# Screening crystals that contain gallium by minimum direct gap

The question now is which of 13 crystals that contain gallium has a minimum direct gap of 0.46 eV, to within 0.09 eV. I calculate the minimum direct gap with rev-vdW-DF2 in VASP, one candidate at a time.

What I have to start with is the mean atomic mass of each candidate, listed below.

| candidate | structure | mean atomic mass (u) |
|---|---|---|
| Ga2SeS | Cm | 62.6 |
| Ga8Se7S | Pm | 71.4 |
| AlGaSbP | Pmm2 | 62.4 |
| GaSe | P6_3mc | 74.3 |
| GaB5N6 | P-62m | 17.3 |
| GaAlN2 | R3m | 31.2 |
| GaSb3Te2SeS3 | Cm | 86.5 |
| AlGa5As6 | P3m1 | 68.8 |
| Ga2B2AsN3 | P-6m2 | 34.8 |
| Ga3InTe4 | P3m1 | 104.3 |
| Al3GaB2N6 | Cm | 21.4 |
| GaGe2BiS5 | P3m1 | 64.9 |
| GaInBN3 | Cmcm | 39.6 |

For crystals that contain gallium, I know from earlier results that the minimum direct gap mostly falls as the mean atomic mass rises. Where I need a smaller minimum direct gap, I pick a candidate whose mean atomic mass is higher.

I start with GaAlN2, whose minimum direct gap comes out at 2.62 eV. The result is too high. The next candidate should have a higher mean atomic mass, so I take GaSb3Te2SeS3, with 86.5 u, and obtain 0.47 eV. That meets the target 0.46 eV within the tolerance, so the search ends with this crystal.